## The mean nearest-neighbour distance of KCaCO3F (P-6m2) as a function of thickness of a film with (11-20) faces: locating the target

For KCaCO3F (P-6m2), we are looking for the thickness of a film with (11-20) faces that gives a mean nearest-neighbour distance of 1.7827 Å within 0.0002 Å. Each run is a vdW-DF-cx calculation in SIESTA 5.4.2. We can carry out the calculations at 5.2, 7.7, 10.3 and 12.9 Å, and at no other settings.

At 7.7 Å, the starting point, the result is 1.7833 Å. That is too high, and one run doesn't tell us which way to go, so we tried 12.9 Å next. It gives 1.7806 Å.

The results at 7.7 Å and 12.9 Å bracket the target, so we tried 10.3 Å in the middle ground and got 1.7827 Å. That is within the tolerance, so the search ends here after three runs.